Search over biaxial strain in the (001) plane for a target mean nearest-neighbour distance in ZrHfNb3CN4 (Imm2)

The question for this part of the work was at what biaxial strain in the (001) plane the mean nearest-neighbour distance of ZrHfNb3CN4 (Imm2) comes to 2.207 Å, within 0.003 Å. We answered it with PBE calculations in VASP. The calculations could only be carried out at -3, -2, -1 and 0 %, so the answer has to be read from these settings.

We began at -3 % and obtained 2.169 Å.

Since stretching a crystal usually moves its atoms apart, and the value found so far was too low, the search shifted to -1 %, where the result was 2.207 Å.

The result matches the target of 2.207 Å within the tolerance, and with two runs made the search was finished.